### The effective hole mass of crystals that contain magnesium: a targeted search

Which of 12 crystals that contain magnesium has an effective hole mass of 0.212 mₑ, within 0.040 mₑ? The effective hole mass was calculated for one candidate at a time with LDA in GPAW. Earlier calculations provide the band gap for every candidate, as given in the following table.

```
candidate            band gap (eV)
MgHgS2 (P3m1)                0.764
Mg4ZnCdO6 (P-3m1)            2.407
Na4MgZn3As4 (I-42m)          0.524
CaMgO2 (R-3m)                4.288
Mg2HgSeS2 (P3m1)             0.657
MgZnSe2 (P6_3mc)             1.571
MgCd2Te3 (P3m1)              1.055
Mg3Te2Se (P3m1)              1.822
Mg6SbAs3 (Cm)                0.594
MgSn2I6 (P-31m)              1.115
CsNaMgSe2 (P-4m2)            1.334
Mg6ZnCdS8 (Cmmm)             0.820
```

Among crystals that contain magnesium, a larger band gap has in earlier results mostly gone together with a larger effective hole mass, and the search makes use of this.

1. The value obtained for CaMgO2, the starting candidate, is 0.890 mₑ.
2. The next candidate is Mg4ZnCdO6, selected for its smaller band gap of 2.407 eV, since the previous value was too high. Its result is 1.256 mₑ.
3. With Mg4ZnCdO6, the result departed from the target despite the rule of thumb. Other factors besides the band gap evidently play a part, and the search goes on. To lower the result, a candidate with a smaller band gap is needed. Na4MgZn3As4, at 0.524 eV, gives 0.148 mₑ.
4. Linear estimate from the last two points: target at a band gap of about 0.633 eV. Closest remaining candidate: Mg2HgSeS2, at 0.657 eV. Result: 0.248 mₑ.

The result falls within the tolerance, so this crystal is the one that was looked for, and the search ends after four runs.